Question: which of 10 crystals that contain indium has a shear modulus of 63.62 GPa, within 3.00 GPa? We calculate the shear modulus one candidate at a time, using PBE in the unnamed code.

Earlier calculations give the formation energy of each candidate. The table below lists them.

| candidate | formation energy (eV/atom) |
|---|---|
| InSb (Cmcm) | -0.0058 |
| ScInN2 (C2) | -0.7308 |
| ScAl2In3N6 (P31m) | -0.5954 |
| AlInO3 (R3m) | -2.2248 |
| ScInO3 (R3c) | -2.4958 |
| In8TeSeS6 (Cm) | -0.4682 |
| AlGaInAs3 (P3m1) | -0.3352 |
| Al7InAs2P6 (C2) | -0.5449 |
| In5AsP4 (R3m) | -0.2375 |
| Sc3InB (Pm-3m) | -0.4060 |

In earlier results for crystals that contain indium, candidates whose formation energy is higher mostly have a shear modulus that is lower. We rely on this when choosing.

First up is In5AsP4, with a shear modulus of 29.89 GPa.

Since the value is too low, we look for a lower formation energy. ScInN2 has -0.7308 eV/atom. It gives 103.19 GPa.

A linear estimate from the last two points suggests a formation energy near -0.4645 eV/atom. The closest remaining crystal is In8TeSeS6, at -0.4682 eV/atom. The result is 13.40 GPa.

A straight line through the last two results puts the target at a formation energy of about -0.6151 eV/atom. Of the remaining candidates, ScAl2In3N6 comes nearest (-0.5954 eV/atom). It gives 64.44 GPa.

The result is close enough to the target. So this crystal is the one we wanted.